**Target volume per atom among crystals of three elements**

The aim is to find a crystal among 13 crystals of three elements whose volume per atom is 26.8 Å³, accurate to 0.6 Å³. Candidates are run one at a time with LDA in the unnamed code.

For every candidate, the mean atomic mass is known in advance and is listed below.

```
candidate,structure,mean atomic mass (u)
LaPt4Ge12,Im-3,105.34
Al2Ga3N5,P3m1,33.32
BiClO,P4/nmm,86.81
Sc2BC2,I4/mmm,24.95
GaGeTe,R-3m,89.98
ScInCu4,F-43m,68.99
Zn7BeO8,Cm,37.17
AlWB,Cmcm,73.88
YRh2Si2,I4/mmm,70.18
SrCu2Sb2,P4/nmm,91.65
Al2SiO5,Pnnm,20.26
LaIr2Si2,I4/mmm,115.90
Hg3Se2S,P3m1,131.96
```

Among crystals of three elements, a higher mean atomic mass has mostly gone with a larger volume per atom in earlier results. We use this to choose the next candidate.

Starting with Al2SiO5, the result is 10.5 Å³. This is below the target, so we move to a crystal with a higher mean atomic mass, namely LaIr2Si2 (115.90 u), which gives 16.9 Å³. The value falls short of the target, which points to a higher mean atomic mass. The next candidate is Hg3Se2S, with 131.96 u, giving 26.7 Å³. This is the crystal in question, found after three runs.